# A target bulk modulus among crystals that contain gallium

Among 14 crystals that contain gallium, we look for one whose bulk modulus is 26.35 GPa, to within 1.00 GPa. Each candidate is calculated in turn with PBE+D3, using GPAW 26.7.0. Previous calculations provide the volume per atom for all candidates. They are shown in the table that follows.

| candidate | structure | volume per atom (Å³) |
|---|---|---|
| GaP | R-3m | 21.0 |
| GaIn3As4 | P-43m | 27.4 |
| GaSb | wurtzite | 29.3 |
| Al2GaP3 | Imm2 | 20.7 |
| Ga3InAs4 | P-43m | 24.8 |
| Al2GaAsP2 | Imm2 | 21.5 |
| GaAs | NiAs type | 19.4 |
| GaInAs2 | P-4m2 | 26.0 |
| AlGaSbAs | P3m1 | 26.5 |
| GaP | zinc blende | 20.9 |
| Ga4Te3S | P3m1 | 28.8 |
| GaAs | zinc blende | 23.5 |
| Al2GaAs3 | Imm2 | 23.3 |
| GaAs | wurtzite | 23.5 |

For crystals that contain gallium, previous results indicate that the volume per atom and the bulk modulus tend to move in opposite directions, those with a larger volume per atom mostly having a lower bulk modulus. We use this to pick candidates.

Starting with GaAs (wurtzite), we find a bulk modulus of 66.51 GPa.

Since the value is too high, the next candidate is Ga4Te3S, with a larger volume per atom of 28.8 Å³. Its result is 26.43 GPa.

Its result lies within the tolerance of the target, so this is the crystal sought, found after two runs.